Here the question is which of 12 crystals of space group R3m reaches a band gap of 3.9 eV within 0.1 eV, answered by calculating one candidate at a time with r2SCAN+rVV10 in VASP. Structural relaxation had been carried out separately with PBEsol, prior to the calculations reported here.

Below, the candidates are listed together with their mean atomic mass, which is known beforehand.

```
candidate    mean atomic mass (u)
Al2AsP                      39.96
Ag2IBr                     105.64
CdHgTeS                    118.16
Na2TeBr3Cl3                 57.74
Ga3In2N5                    50.88
Co3Sn2TeSe                  88.68
TaWCN                       97.70
ZrCdSb2                    111.79
Zn4HgS5                     62.24
Ca3SbPO8                    30.84
Cd4Te3Se                   113.93
Ga3In2As5                   81.34
```

The choice of candidates was guided by earlier results for crystals of space group R3m, in which those with a higher mean atomic mass mostly show a smaller band gap.

For TaWCN, the first candidate, the result is 0.0 eV. Since the value is below the target, the next choice is Ca3SbPO8, whose mean atomic mass is lower at 30.84 u. The result is 3.9 eV. This crystal is therefore the one sought, and the search ends here.